Controlling the band gap of HfO2 (P4_2/nmc) by biaxial strain in the (001) plane

For HfO2 (P4_2/nmc), we seek the biaxial strain in the (001) plane at which the band gap comes to 4.577 eV within 0.005 eV, using PBE calculations in FLEUR MaX-R8.1. The crystal structures had been relaxed beforehand with PBEsol. Calculations are available only at -3, -2, -1 and 0 %, so the answer must be chosen from these settings.

In the first run, at 0 %, the value obtained is 4.676 eV.

The opening run, at the outermost setting, returned a value that is too high. The remaining candidates all lie on one side of it, so -1 % follows, with a result of 4.651 eV.

The change was in the right direction yet fell short, and -3 % is tried next, with 4.574 eV as the result.

The target of 4.577 eV is thereby reached within the tolerance, after three runs in total.